## A target maximum zone-centre phonon frequency without LO shift among crystals that contain sulfur

We screen 10 crystals that contain sulfur for a maximum zone-centre phonon frequency without LO shift of 298.4 cm⁻¹, with a tolerance of 8.0 cm⁻¹. Each calculation uses r2SCAN+D3(BJ) in the unnamed plane-wave code and treats a single candidate.

For each candidate, the volume per atom is known from previous calculations. These values are shown below.

| candidate | volume per atom (Å³) |
|---|---|
| LuBiS2O (P4/nmm) | 20.706 |
| InS (P-6m2) | 26.396 |
| Zr3HfS8 (P-4m2) | 20.405 |
| As2S3 (C2/m) | 21.707 |
| Na2C2SN2O (Pm) | 16.482 |
| ZrSnS4 (P2/m) | 23.053 |
| MoSeS (R3m) | 19.032 |
| GaS (C2/m) | 21.748 |
| CuAu2PS4 (I-4) | 19.207 |
| MgZn3S4 (P3m1) | 20.013 |

In earlier results for crystals that contain sulfur, a larger volume per atom usually accompanies a lower maximum zone-centre phonon frequency without LO shift. Candidates are chosen with this in mind. The search begins with Zr3HfS8. Its maximum zone-centre phonon frequency without LO shift is 388.2 cm⁻¹. This exceeds the target. The next candidate has a larger volume per atom. We choose LuBiS2O, with 20.706 Å³, which yields 537.2 cm⁻¹. LuBiS2O does not follow the trend. Its result moves away from the target, so the volume per atom is not the sole guide. The search goes on. Since the value is above the target, we try GaS, with a larger volume per atom of 21.748 Å³. This gives 376.8 cm⁻¹. The result is too high. We therefore pick a crystal with a larger volume per atom: ZrSnS4, at 23.053 Å³. It gives 337.5 cm⁻¹. The value lies above the target, so we move to a larger volume per atom. InS has 26.396 Å³ and gives 296.3 cm⁻¹. The search is complete after five runs, as this crystal meets the target within the tolerance.